## Share of Cl replaced by Br and the band gap of Cs6Cl4O (R-3c)

Search log for Cs6Cl4O (R-3c): which share of Cl replaced by Br gives a band gap of 2.53 eV, with a tolerance of 0.01 eV? Each point is a revPBE+D3(BJ) calculation in VASP. Relaxation of the structures was done separately, with PBEsol, ahead of these runs. We can run at 0, 25, 62.5, 75 and 100 %, with nothing in between.

First run at 75 %: 2.32 eV. The value lies below the target. Since one run cannot tell which direction helps, a second is made at 100 %, with 2.31 eV. That step went the wrong way, so the next run is on the other side, at 62.5 %. It gives 2.41 eV.

A straight line through the last two runs reaches the target near 18 %. The nearest available setting is 25 %, which gives 2.51 eV. That step went the right way but not far enough, so the next run goes further, to 0 %. It gives 2.53 eV. This meets the tolerance. Search finished.

The table below collects every run so far, in order of execution.

| share replaced (%) | band gap (eV) |
|---|---|
| 75 | 2.32 |
| 100 | 2.31 |
| 62.5 | 2.41 |
| 25 | 2.51 |
| 0 | 2.53 |